At which biaxial strain in the (0001) plane the maximum atomic spin moment of VSn2Se3S3 (P3m1) comes to 1.130 μB, within 0.005 μB, is settled here by calculations with PBE+D3(BJ) in VASP. Only the settings -3, -2, -1 and 0 % were available for the runs.

The first run, at 0 %, gives 1.236 μB. A value that is too high at an end of the range leaves just one direction to go. So the search moves to -1 %. This run gives 1.204 μB. The last two runs, joined by a straight line, place the target at about -3.3 %. At -3 %, the nearest setting to that, the result is 1.128 μB. With this value inside the tolerance, the search is complete after three runs.